## The bulk modulus of ZnSe (zinc blende) and the share of Zn replaced by Be that delivers it

Calculations with LDA, run in VASP 6.6.1, are used to find the share of Zn replaced by Be that brings the bulk modulus of ZnSe (zinc blende) to 71.88 GPa, allowing 0.60 GPa either way. The choice is limited, as the calculations can be carried out only at 0, 25, 50, 75 and 100 %.

A first calculation at 25 % comes out at 73.73 GPa.

Too high, then. Since one result says nothing about the direction of change, a further run follows at 0 %, producing 72.15 GPa.

The result is within the tolerance, so the search finishes after two runs.